## Finding the right biaxial strain in the (11-20) plane for the in-plane stress of CrN (WC type)

To find the biaxial strain in the (11-20) plane at which CrN (WC type) has an in-plane stress of 10.4 GPa (within 2.0 GPa), I did a series of PBE runs with VASP. We can run at -2.4, -1.2, +1.2 and +2.4 %, but not at anything in between or beyond those.

The first run, at -2.4 %, gave -22.7 GPa. Because more stretching needs more tensile stress, a value that is too low tells you which side of the range to search. I therefore went to -1.2 % and got -10.9 GPa. Fitting a straight line to the last two runs points to about +1.0 %. The run at +1.2 %, as close to that as the settings allow, gave 10.1 GPa. That falls within the tolerance, so no further runs were needed.